## Finding the biaxial strain in the (001) plane that gives CaMgHfGe2 (Cmmm) the wanted strain normal to the plane

For CaMgHfGe2 (Cmmm), we search for the biaxial strain in the (001) plane that gives a strain normal to the plane of −1.6 % within 0.2 %, calculating each setting with PBE in CP2K. Keep in mind that calculations are available only at -2, -1, +1 and +2 %, so the answer has to be one of these settings.

A first run at −2 % gives 1.4 %. So far the result is too high. Recall that a crystal that is stretched in a plane usually gets thinner across it. Following that, we try −1 % next and obtain 0.7 %. A straight line through the last two runs reaches the target at about +2.3 %. The nearest available setting is +2 %, which gives −1.6 %. This is within the tolerance, so the search stops here.